The minimum direct gap of CaMg2BiP (P3m1) depends on the biaxial strain in the (11-20) plane. Target: 1.13 eV, tolerance 0.03 eV. Each run is an LAK calculation in VASP 6.6.1. We can run at 0, +1.2, +2.4 and +3.6 % and at no other setting.

First run, at +1.2 %: 0.97 eV. The result falls short. A second setting is needed to see the slope. At 0 % we get 1.13 eV. The result is close enough to 1.13 eV. The search ends here, after two runs.